I look among 11 films with (100) faces for one with an ionisation energy of 7.19 eV, to within 0.20 eV. Each candidate is calculated in turn with r2SCAN in the unnamed code.

Earlier calculations give the following mean nearest-neighbour distance for the candidates:

| candidate | crystal structure | film | mean nearest-neighbour distance (Å) |
|---|---|---|---|
| Sc4AlN5(100) | C2/m | 18.0 Å | 2.11 |
| Sr2MgSb2(100) | Cmc2_1 | 9.5 Å | 2.99 |
| Zr5Ti5S2O18(100) | – | 10 Å, S at the surface | 1.96 |
| Sc4InN5(100) | C2/m | 13.8 Å | 2.13 |
| LaTaSiGeO8(100) | I-4m2 | 10.4 Å | 1.77 |
| Zr5Ti5Se2O18(100) | – | 10 Å, Se at the surface | 1.97 |
| Cu2GeS3(100) | Imm2 | 7.5 Å | 2.21 |
| Ca4P2O(100) | I4/mmm | 4.5 Å | 2.53 |
| LaTaO4(100) | I-4m2 | 6.0 Å | 2.00 |
| CdSn2O3(100) | C2/m | 4.6 Å | 2.08 |
| PaSb2(100) | P4/nmm | 8.6 Å | 3.04 |

My choice follows earlier results for films with (100) faces, in which a larger mean nearest-neighbour distance mostly came with a lower ionisation energy.

For PaSb2(100), the first candidate, the ionisation energy is 4.54 eV. That is below the target. I move to a smaller mean nearest-neighbour distance and take Ca4P2O(100) (2.53 Å), which gives 3.16 eV. For Ca4P2O(100) the value went the wrong way despite its mean nearest-neighbour distance, so the rule of thumb does not hold every time. The search continues. Since the value is too low, I pick Zr5Ti5S2O18(100), whose mean nearest-neighbour distance is smaller at 1.96 Å. Result: 7.49 eV. The linear estimate from the last two results is a mean nearest-neighbour distance of roughly 2.00 Å. The closest remaining candidate is LaTaO4(100), at 2.00 Å. Result: 5.44 eV. Since the value is too low, I pick Zr5Ti5Se2O18(100), whose mean nearest-neighbour distance is smaller at 1.97 Å. Result: 7.23 eV. This crystal meets the target of 7.19 eV, and the search is over.